**Identifying a crystal with a specified minimum direct gap among crystals of space group P-3m1**

Among 8 crystals of space group P-3m1, one with a minimum direct gap of 4.621 eV within 0.100 eV is sought. Each candidate is calculated separately using PBEsol in SIESTA. The geometries were taken from earlier relaxations with rev-vdW-DF2. The mean atomic mass of each candidate is already known and is listed below.

```
candidate  mean atomic mass (u)
MgAl2H8                     7.8
Sc2Ge2Te5                  97.0
MgIn2H8                    23.8
MgGa2H8                    15.6
Sc4GeTe7                   95.5
MgB2H8                      4.9
WMoTe4                    131.7
GeBi4Te7                  150.1
```

Earlier results for crystals of space group P-3m1 show that those with a higher mean atomic mass mostly have a smaller minimum direct gap. This was used to guide the choice. The first calculation is for Sc4GeTe7 and gives 0.996 eV. Because the result is too low, MgAl2H8 is calculated next, as its mean atomic mass of 7.8 u is lower. It gives 4.576 eV. Since the result agrees with 4.621 eV, this crystal is the one that was looked for.